Here is how I found the pressure at which AlH3 (R-3c) has a band gap of 4.204 eV, to within 0.030 eV. All runs were done with mBJ in VASP 6.6.1. The geometries come from an earlier relaxation with PBEsol, not from these calculations. The settings open to us are 0, 1.5, 3, 4.5 and 6 GPa, and no other values can be run.

I started at 0 GPa and got 4.133 eV. Because the run at the end of the range already gave too low a value, the remaining candidates all lay on one side of it. Of those, 3 GPa was next, and it gave 4.347 eV. From a linear estimate based on the last two runs, the target should lie near 1.0 GPa, so I went to the nearest available setting, 1.5 GPa, and got 4.281 eV. No setting reached the target in the end. 0 GPa and 1.5 GPa are neighbours among the available settings, and 4.204 eV lies between their results, yet neither result falls within the tolerance. The closer of the two is 0 GPa, with 4.133 eV, and a straight line between them reaches the target at about 0.7 GPa.

Below is the full list of those runs, kept in the order in which they were made.

```
pressure (GPa)  band gap (eV)
0                       4.133
3                       4.347
1.5                     4.281
```